**Finding a crystal with a set effective hole mass among crystals of four elements**

The task is to pick out, from 8 crystals of four elements, a crystal whose effective hole mass is 3.62 mₑ within 0.09 mₑ. Candidates are run one after another with MS2 in VASP 6.6.1. Geometries: taken from a prior relaxation with r2SCAN+rVV10. Minimum direct gap for each candidate, from earlier calculations:

| candidate | structure | minimum direct gap (eV) |
|---|---|---|
| Pb4TeSe2S | Pm | 0.43 |
| Sr2GeSnF8 | P4mm | 3.77 |
| Sn4TeSe2S | Pm | 0.82 |
| GeSnSeS | P2_1/m | 1.08 |
| GeBiSbTe4 | R3m | 0.57 |
| GeSnPb2F8 | P4mm | 3.51 |
| Ge4TeSe2S | Pm | 0.92 |
| NbSn2BiO6 | R3 | 2.34 |

For crystals of four elements, a larger minimum direct gap has mostly gone with a larger effective hole mass in earlier results. This guides the choice here.

Run 1: NbSn2BiO6, with an effective hole mass of 0.56 mₑ. Going to a larger minimum direct gap because the value is too low: Sr2GeSnF8, minimum direct gap 3.77 eV, result 3.57 mₑ. This is the crystal sought (target 3.62 mₑ). Search stopped after two runs.